# Looking through crystals that contain iridium for a given mean nearest-neighbour distance

Among 12 crystals that contain iridium, we want the one that reaches a mean nearest-neighbour distance of 2.7116 Å, within 0.0200 Å. We compute the mean nearest-neighbour distance with PBE in Quantum ESPRESSO 7.5, one crystal after another. We already know the mean atomic mass of every candidate, so we list it here:

| candidate | structure | mean atomic mass (u) |
|---|---|---|
| TiAlCoIr | P4mm | 82 |
| LiAl2Ir | Heusler | 63 |
| IrRu | WC type | 147 |
| Ni3IrSi4 | Pm | 60 |
| Sr2TiIrO6 | I4/m | 51 |
| IrMo2 | fluorite | 128 |
| IrO2 | rutile | 75 |
| Al4RhIr3 | Im-3m | 98 |
| Ni3IrSi8 | R-3m | 49 |
| RhIr | Pmm2 | 148 |
| PtIrRu2Si4 | Pm | 88 |
| IrO2 | fluorite | 75 |

Among crystals that contain iridium, a higher mean atomic mass mostly goes with a larger mean nearest-neighbour distance, judging by earlier results. That guides our choice here.

1. We try Ni3IrSi8 first and find 2.3647 Å.
2. Too low. We move to a higher mean atomic mass and take Al4RhIr3, whose mean atomic mass is 98 u. It gives 2.6094 Å.
3. A straight line through the last two results puts the target at a mean atomic mass of about 118 u. Of the crystals left, IrMo2 comes nearest, at 128 u, and gives 2.6067 Å.
4. For IrMo2, the value drifts away from the target, which tells us mean atomic mass is not the only thing that counts. We carry on with the search. Since we're below the target, we try IrRu, with its higher mean atomic mass of 147 u. It gives 2.6914 Å.
5. That is too low, so we pick a crystal with a higher mean atomic mass: RhIr, at 148 u, which gives 2.7027 Å.

This crystal meets 2.7116 Å, and we need to look no further.